Which of 11 crystals of space group Pmm2 that contain oxygen has a minimum direct gap of 3.83 eV, within 0.07 eV? To answer this, the minimum direct gap is calculated for one candidate at a time with PBEsol in Quantum ESPRESSO.

The following table lists the formation energy of the candidates, drawn from calculations carried out earlier.

<table>
<tr><th>candidate</th><th>formation energy (eV/atom)</th></tr>
<tr><td>Hf3GeO8</td><td>-3.039</td></tr>
<tr><td>Ba2NbBiO6</td><td>-2.424</td></tr>
<tr><td>RbLiTa2O6</td><td>-2.688</td></tr>
<tr><td>Sr2NbBiO6</td><td>-2.414</td></tr>
<tr><td>KLaTi2O6</td><td>-3.169</td></tr>
<tr><td>KLaHf2O6</td><td>-3.377</td></tr>
<tr><td>BaCaHf2O6</td><td>-3.412</td></tr>
<tr><td>BaSrHfTiO6</td><td>-3.348</td></tr>
<tr><td>SrMgHfTiO6</td><td>-3.120</td></tr>
<tr><td>ZrHfSe2O2</td><td>-2.219</td></tr>
<tr><td>KLaZr2O6</td><td>-3.286</td></tr>
</table>

In earlier results for crystals of space group Pmm2 that contain oxygen, a smaller minimum direct gap was mostly found where the formation energy was higher. This relation, limited to crystals of space group Pmm2 that contain oxygen, is used to select candidates.

The first calculation, for Hf3GeO8, yields 2.07 eV. Since the result falls short of the target, KLaHf2O6 is chosen next for its lower formation energy of -3.377 eV/atom. Its value is 3.74 eV. Joining the last two results by a straight line gives a formation energy of about -3.395 eV/atom for the target. BaCaHf2O6, with -3.412 eV/atom, is the closest of those remaining and gives 3.84 eV. Being within the tolerance, this crystal satisfies the search, and no further candidates are examined.